Goal: find the biaxial strain in the (11-20) plane that brings the minimum direct gap of K2PtC2 (P-3m1) to 1.01 eV, give or take 0.01 eV. Method: PBEsol, code: SIESTA. The setup allows runs at 0, +1.5, +3 and +4.5 % and at nothing in between.

We start at 0 % and get 0.95 eV. The first run sat at one end of the available range and came out too low, so only settings on one side remain. The next run uses +3 % and gives 1.06 eV. From the last two runs, a straight line predicts the target at roughly +1.6 %. The nearest setting on offer is +1.5 %. It yields 1.01 eV. This is within the tolerance, and the search is complete after three runs.